Which of 11 crystals that contain oxygen has an effective electron mass of 0.45 mₑ, within 0.03 mₑ? To find out, I calculated the effective electron mass of the candidates one at a time with PBE+D3(BJ) in CP2K 2026.2. The following table gives the band gap of the candidates, taken from earlier calculations.

| candidate | structure | band gap (eV) |
|---|---|---|
| Na2LiN3O6 | Imm2 | 2.2 |
| MgZnCd2Sn4O12 | R3 | 1.2 |
| ZnPbO2 | P4/nmm | 0.4 |
| SiO2 | P6_3/mmc | 6.7 |
| BaInBO3F2 | P-62c | 3.5 |
| MgZnH4O4 | C2/m | 3.0 |
| Si2GeSnO8 | P1 | 3.2 |
| GaPO4 | I-4 | 4.6 |
| SnSiO4 | P2 | 2.1 |
| SiGeSn2O8 | Pm | 1.1 |
| CaH2O2 | P-3m1 | 4.2 |

For crystals that contain oxygen, earlier results indicate that the effective electron mass is mostly larger where the band gap is larger. The choice of candidates followed this.

The first candidate was SiO2, for which the effective electron mass came out as 0.97 mₑ.

This value is too high. A smaller band gap was called for, so I chose GaPO4, at 4.6 eV, which gave 0.56 mₑ.

The last two results, taken on a straight line, point to a band gap of about 4.0 eV. With 4.2 eV, CaH2O2 comes nearest of the remaining candidates, and its result was 0.48 mₑ.

This is the crystal I was looking for, so the search ends here.